### W2Mo (Cmmm): thickness of a film with (010) faces required for a given density of states near the Fermi level

This search determined the thickness of a film with (010) faces at which the density of states near the Fermi level of W2Mo (Cmmm) equalled 0.954 states/eV per atom within 0.050 states/eV per atom, using r2SCAN in VASP 6.6.1. Structural relaxation had been carried out earlier with a different method, PBE. The available settings were limited to 4.8, 9.5, 14.3 and 19.1 Å, and no runs were made at other values.

The run at 14.3 Å came first and gave 0.838 states/eV per atom.

The result fell short of the target, but one run alone did not indicate the direction. A second run at 9.5 Å gave 0.951 states/eV per atom. This met the tolerance, and the search stopped after two runs.